Target: a band gap of 2.636 eV for ZnS (P6_3mc), within 0.007 eV. Variable: biaxial strain in the (0001) plane. Method: r2SCAN in Quantum ESPRESSO 7.5. Before these calculations, all structures had been relaxed with PBEsol. Runs are available only at -0.8, 0, +0.8 and +1.6 %.

The first run, at 0 %, gives 2.770 eV.
Above target, direction not yet known. A second run at +0.8 % yields 2.723 eV.
By a linear estimate the target lies at about +2.28 %. The next run is at the nearest available setting, +1.6 %: 2.632 eV.
The target was 2.636 eV. This result is within tolerance, and the search stops here.

The table gives every run in chronological order.

```
strain (%)	band gap (eV)
0	2.770
0.8	2.723
1.6	2.632
```